### A target maximum zone-centre phonon frequency without LO shift among crystals of four elements

Which of 11 crystals of four elements reaches a maximum zone-centre phonon frequency without LO shift of 122 cm⁻¹, within 20 cm⁻¹? We answer this with MACE-MPA-0 in MACE, calculating one candidate at a time.

The following table lists the volume per atom for each candidate, taken from earlier calculations.

| candidate | volume per atom (Å³) |
|---|---|
| TiCoCuPt (Pmmm) | 13.27 |
| ScVAlAs (Pmn2_1) | 16.70 |
| Sr2CuTeO6 (Fm-3m) | 13.01 |
| KHf2BiO6 (I-42m) | 13.78 |
| Li8SnPbO8 (Amm2) | 11.28 |
| Cs2SnPbI6 (P4/mmm) | 51.19 |
| SrFeSnBi (I4/mmm) | 27.00 |
| Al2Co2CuPt (P-4m2) | 15.71 |
| ZrHfVN3 (Imm2) | 11.20 |
| Ti4In2BO (P-3m1) | 15.25 |
| Al2NiCuRu2 (P4mm) | 12.91 |

Among crystals of four elements, a larger volume per atom mostly goes with a lower maximum zone-centre phonon frequency without LO shift, according to earlier results. The search uses this to pick candidates. We start with Ti4In2BO, whose maximum zone-centre phonon frequency without LO shift comes out as 451 cm⁻¹. Since the value is too high, we move to a larger volume per atom and calculate SrFeSnBi (27.00 Å³), which yields 188 cm⁻¹. To bring the value down, the next candidate is Cs2SnPbI6, with a larger volume per atom of 51.19 Å³. It gives 124 cm⁻¹. With this result inside the tolerance, the search is complete.